Calculations with MACE-MPA-0+D3(BJ) in MACE are used to search 11 crystals of space group R3m. The target is a bulk modulus of 109 GPa, with a tolerance of 4 GPa. One candidate is calculated at a time.

Earlier calculations give the formation energy for every candidate. The following table lists them.

| candidate | formation energy (eV/atom) |
|---|---|
| MgAlGa3CdO8 | −2.2993 |
| In5SbAs2P2 | −0.1277 |
| Al4GaSb4P | −0.1373 |
| ZnBe3Se3S | −0.8049 |
| VCu3SeS3 | −0.5540 |
| ZrGe2SnO6 | −2.0565 |
| SrTiO3 | −3.3903 |
| Zn2Be3Cd2Te7 | −0.2663 |
| Al3Ga2As3P2 | −0.4285 |
| InAgPt3O8 | −0.7758 |
| In5As3P2 | −0.1758 |

Among crystals of space group R3m, a higher formation energy mostly goes with a lower bulk modulus. We use this to guide the search.

A first calculation, for ZnBe3Se3S, gives a bulk modulus of 88 GPa.

Too low. We move to a lower formation energy and select ZrGe2SnO6, with −2.0565 eV/atom. There the value is 108 GPa.

This is the crystal we were looking for.